SnS2 (P6_3mc): the strain along [11-20] under uniaxial stress required for a given uniaxial stress

Calculations with MACE-MPA-0+D3(BJ) in MACE 0.3.16 were used to find the strain along [11-20] under uniaxial stress at which SnS2 (P6_3mc) has a uniaxial stress of 1.8 GPa, within 0.2 GPa. No runs can be made at settings other than -2, -1, +1 and +2 %.

The search was started at -1 %, where -1.3 GPa was obtained.
The run so far gave a value that is too low, and more stretching needs more tensile stress. This points towards +1 %, which was run next and gave 1.2 GPa.
The last step went the right way but not far enough, so +2 %, further on, was run next. It gave 2.3 GPa.
The target of 1.8 GPa could not be met within the tolerance. It falls between the results for +1 % and +2 %, two neighbouring settings, and of these +2 % is closer, with 2.3 GPa. Interpolating linearly between the two results places the target at about +1.5 %.

Below, each of the runs is listed in the order in which it was done.

| strain (%) | uniaxial stress (GPa) |
|---|---|
| -1 | -1.3 |
| 1 | 1.2 |
| 2 | 2.3 |